At which biaxial strain in the (010) plane does the mean nearest-neighbour distance of SrGa2In2 (Imm2) come to 2.858 Å, within 0.002 Å? We find out with PBE in VASP 6.6.1. The runs exist for -2.4, -1.6, -0.8 and 0 %, and for no other settings.

The search starts at -2.4 %, with a result of 2.844 Å. Our current result is too low. Because stretching a crystal usually moves its atoms apart, we choose -0.8 % next. That run gives 2.874 Å. Fit a straight line to the last two points. It predicts the target at about -1.65 %. At -1.6 %, the nearest setting, we obtain 2.858 Å. That is close enough to 2.858 Å, and we stop here after three runs.